This search looks for the biaxial strain in the (001) plane at which the volume per atom of Fe2CoCu (P2/m) comes to 11.874 Å³, to within 0.030 Å³. PBE calculations, run in GPAW 26.7.0. The grid of settings is fixed at 0, +1.2, +2.4 and +3.6 %, so every run has to use one of these.

At +2.4 % the result is 12.071 Å³. Current result: too high. Because stretching a crystal usually gives it more volume, 0 % is the setting to try next. The run gives 11.674 Å³. Straight-line estimate: +1.2 %. Next run at +1.2 %, the nearest available, returns 11.874 Å³. At +1.2 % the result, 11.874 Å³, meets the target of 11.874 Å³.